### Search over pressure for the target mean nearest-neighbour distance of Al2GaInN4 (P-6m2)

For Al2GaInN4 (P-6m2), we vary the pressure and calculate the mean nearest-neighbour distance with r2SCAN in the unnamed plane-wave code until it meets 1.975 Å, within 0.001 Å. The search is limited to the settings 0, 2, 4, 6 and 8 GPa.

A first run at 0 GPa returns 1.994 Å. Because pressure usually brings the atoms closer together, a result that is too high points to 2 GPa as the next setting. That run gives 1.989 Å. A straight line through the two latest results meets the target near 7.6 GPa, so the next run uses 8 GPa and returns 1.975 Å. That is within the tolerance, which ends the search after three runs.